Which of the crystals that contain lead has the desired bulk modulus?

Out of 13 crystals that contain lead, we look for a crystal whose bulk modulus comes to 34 GPa, allowing 4 GPa. Its bulk modulus is computed candidate by candidate with PBE in the unnamed plane-wave code.

Earlier calculations give the mean nearest-neighbour distance of each candidate, and these values are listed in the table below.

| candidate | mean nearest-neighbour distance (Å) |
|---|---|
| Ge2Pb3C (P3m1) | 2.56 |
| SiPb3Se (P3m1) | 2.88 |
| SnPb2Se3 (P-3m1) | 3.07 |
| SiGe2Pb3C6 (P31m) | 2.02 |
| Si4Ge5Pb (I-4m2) | 2.47 |
| GePb2 (I-4m2) | 2.85 |
| Ba4Zr2SnPbO12 (I4/mmm) | 2.28 |
| Pb4TeSeS2 (R3m) | 3.07 |
| TlPb (R-3m) | 3.54 |
| SnPb2S3 (P-3m1) | 2.97 |
| SnPb3Se2S2 (Pmmm) | 3.02 |
| NiPb3P4 (I-42m) | 2.39 |
| Pb7SeS6 (C2/m) | 3.00 |

In earlier results for crystals that contain lead, a larger mean nearest-neighbour distance has mostly been accompanied by a lower bulk modulus. We use this trend to decide which of the candidates to examine. We start with SnPb2S3, for which the calculation gives 53 GPa. Because the last value is too high, the next candidate should have a larger mean nearest-neighbour distance. SnPb2Se3, at 3.07 Å, is chosen and yields 47 GPa. Being above the target, the result points toward a larger mean nearest-neighbour distance, so we calculate TlPb (3.54 Å) and find 34 GPa. Because this result meets the target of 34 GPa within the tolerance, this crystal is the one the search was after.